Among 14 crystals that contain hafnium, the one with a formation energy of -0.666 eV/atom, within 0.100 eV/atom, is sought. The formation energy is calculated with PBE in Quantum ESPRESSO for one candidate at a time.

Below, each candidate is listed with its mean nearest-neighbour distance from earlier calculations.

| candidate | structure | mean nearest-neighbour distance (Å) |
|---|---|---|
| Zr2Hf3 | C2/m | 3.1414 |
| HfTi3Si2Ge2 | Pm | 2.5617 |
| HfIrMo2O8 | C2/m | 2.0070 |
| KYHf2O6 | P4/mmm | 2.2017 |
| HfAl2PbO6 | Imm2 | 1.9836 |
| Ba2HfSi2O8 | P4bm | 1.8364 |
| Sr4ZrHfTi2O12 | I4/mmm | 2.1621 |
| ZrHfGe2O6 | P4/mmm | 2.2270 |
| ZrHfTi2N4 | R-3m | 2.1891 |
| Sr4HfO6 | R-3c | 2.2851 |
| HfGeSn2O8 | Cm | 1.9963 |
| Hf3GeO8 | Cm | 1.9484 |
| Hf3TiN4 | R-3m | 2.2311 |
| HfWN2 | P-3m1 | 2.2282 |

For crystals that contain hafnium, it is known from earlier results that a larger mean nearest-neighbour distance is mostly accompanied by a higher formation energy. This trend is used to select the next candidate.

For ZrHfGe2O6, the first candidate, the calculated formation energy is -2.095 eV/atom. This result is below the target, so a crystal with a larger mean nearest-neighbour distance is taken next: HfTi3Si2Ge2, whose mean nearest-neighbour distance is 2.5617 Å. It gives -0.665 eV/atom. The target is thereby met within the tolerance, and this crystal is taken as the one looked for.